### In-plane stress of SnSeS (Cm) as a function of biaxial strain in the (001) plane

For SnSeS (Cm), the biaxial strain in the (001) plane is to be found at which the in-plane stress equals 1.9 GPa to within 0.2 GPa. The question is answered by calculations with PBE+D3(BJ), using VASP 6.6.1. No settings other than -1.6, -0.8, +0.8 and +1.6 % were considered in the calculations.

A first run is made at −1.6 %. It gives −2.2 GPa. The next run used +0.8 %, which gave 1.0 GPa. This setting was chosen on the side indicated by physics, since more stretching needs more tensile stress and the preceding value was too low.

By a linear estimate from the last two runs, the target lies at about +1.48 %. The run is made at the nearest available setting, +1.6 %, and gives 1.9 GPa. The deviation from the target is within the tolerance. The search was therefore closed.